## A target mean nearest-neighbour distance among crystals of space group P-6m2

The question now is which of 11 crystals of space group P-6m2 has a mean nearest-neighbour distance of 2.706 Å, to within 0.030 Å. I calculate the mean nearest-neighbour distance with PBEsol in GPAW, one candidate at a time.

Each candidate comes with a known mean atomic mass, given in this table.

| candidate | mean atomic mass (u) |
|---|---|
| KCdCClO3 | 35 |
| CrMoB4 | 32 |
| InSbS2 | 75 |
| CsLaTi2Se6 | 84 |
| TiMo3N4 | 49 |
| MgTi4InC2 | 44 |
| MgAg7 | 97 |
| InAsS2 | 63 |
| Na6CS | 23 |
| ZrVCo6Ge5 | 66 |
| Mg3BiAs2P | 66 |

Among crystals of space group P-6m2, a higher mean atomic mass has mostly gone with a larger mean nearest-neighbour distance in earlier results, so I let that steer the search.

The first candidate is ZrVCo6Ge5. It gives 2.444 Å. The result is too low. The next candidate should have a higher mean atomic mass, so I take InSbS2, with 75 u, and obtain 2.679 Å. This is near enough to 2.706 Å, and I take this crystal as the one sought.